### The volume per atom of Fe2TeS6 (P4_2/mnm) as a function of pressure

Target: a volume per atom of 15.6 Å³ for Fe2TeS6 (P4_2/mnm), within 0.2 Å³. Setting: pressure. Method: PET-OMat-S in UPET. Calculations are available only at 0, 5, 10, 15 and 20 GPa.

We start at 15 GPa. This gives 16.1 Å³.

So far the value is too high. The next setting is 20 GPa, chosen because pressure lowers the volume per atom. It gives 15.6 Å³. The result lies within the tolerance. The search ends after two runs.